## Finding a specified formation energy among crystals that contain hafnium

Which of 13 crystals that contain hafnium has a formation energy of −0.66 eV/atom, within 0.08 eV/atom? We answer this by calculating one candidate at a time with PBE in SIESTA. The following table gives, for each candidate, the volume per atom as found in earlier calculations.

\begin{tabular}{lr}
\hline
candidate & volume per atom (Å³) \\
\hline
Zr2Hf2CN3 (Cm) & 12.2 \\
HfS2 (fluorite) & 20.1 \\
ZrHfCo4Si2Ge2 (Amm2) & 14.2 \\
Hf3Mo3CN5 (P2/m) & 11.2 \\
ZrHfSnPb3O9 (Cm) & 14.8 \\
ZrHf3Al12 (Amm2) & 17.3 \\
HfTiSi4 (F222) & 15.3 \\
ZrHfSe4 (P2\_1/c) & 25.7 \\
SrHfO3 (P4/mbm) & 14.0 \\
HfWO4 (P4/mmm) & 10.6 \\
Hf4SiC (Imma) & 19.2 \\
HfOs (CsCl type) & 17.4 \\
Hf6BiSb (P-6m2) & 22.4 \\
\hline
\end{tabular}

Among crystals that contain hafnium, a larger volume per atom mostly goes with a higher formation energy, as earlier results show. We use this to choose which candidate to calculate.

The first calculation, for Hf4SiC, gives −0.36 eV/atom. That is too high, so a crystal with a smaller volume per atom is next: HfOs, with a volume per atom of 17.4 Å³. It gives −0.68 eV/atom. That meets the target of −0.66 eV/atom, so the search stops with this crystal.